I looked for a crystal among 8 crystals of three elements with a volume per atom of 12.9 Å³ within 0.6 Å³, calculating one candidate at a time with PBE in the unnamed plane-wave code. The candidates and their known mean atomic masses are as follows.

<table>
<tr><th>candidate</th><th>structure</th><th>mean atomic mass (u)</th></tr>
<tr><td>Ti2NbN3</td><td>C2/m</td><td>38</td></tr>
<tr><td>KInSe2</td><td>I-42d</td><td>78</td></tr>
<tr><td>KBiO2</td><td>C2/c</td><td>70</td></tr>
<tr><td>MgGeAs2</td><td>Pna2_1</td><td>62</td></tr>
<tr><td>GaCuS2</td><td>I-42d</td><td>49</td></tr>
<tr><td>GaAlAs2</td><td>R3m</td><td>62</td></tr>
<tr><td>MgRh2O4</td><td>spinel</td><td>42</td></tr>
<tr><td>Cr3InN4</td><td>Pm-3m</td><td>41</td></tr>
</table>

In earlier results for crystals of three elements, the volume per atom was mostly larger where the mean atomic mass was higher. I took this as the guide for the search.

GaAlAs2 comes first. The calculation gives 23.6 Å³. Since the value is too high, the next choice is MgRh2O4, whose mean atomic mass is lower at 42 u. The result is 11.5 Å³. Too low. I moved to a higher mean atomic mass with GaCuS2 (49 u), which gives 19.2 Å³. After three runs, I have stopped the search with nothing found. The results and the search rule put the mean atomic mass of the wanted crystal between 42 u and 49 u, with 12.9 Å³ as the aim, but no candidate left untried lies in that interval. The closest was MgRh2O4, with 11.5 Å³.